### Search over pressure for a chosen lattice parameter a of CuPd (CsCl type)

The target is a lattice parameter a of 2.8517 Å for CuPd (CsCl type), with a tolerance of 0.0040 Å. The setting varied is the pressure. Each run uses MEAM in LAMMPS 22 Jul 2025. Calculations are available only at 0, 5, 10 and 20 GPa.

A first calculation at 0 GPa yields 2.9399 Å. A result that is too high calls for a change of setting. The change is chosen because pressure usually shortens the lattice parameters. 10 GPa is taken next. It yields 2.8896 Å. A linear estimate gives about 17.5 GPa. The run is made at 20 GPa, as close as the settings allow. The result is 2.8502 Å. This value is close enough to the target. The search is complete.